At which biaxial strain in the (100) plane does the mean nearest-neighbour distance of PtGe2 (Pnnm) come to 2.539 Å, to within 0.001 Å? We answer this question with PBE calculations in GPAW. Runs may be carried out at -1, -0.5, 0, +0.5 and +1 %, and at no other settings.

At -1 %, the initial run gives 2.523 Å. Because stretching a crystal usually moves its atoms apart, a result that is too low tells us on which side of the current setting to look. The next run uses 0 % and yields 2.532 Å. A linear estimate from the last two results places the target near +0.78 %. We therefore run at +1 %, the nearest setting available, and obtain 2.539 Å. This agrees with the target within the tolerance, and the search concludes.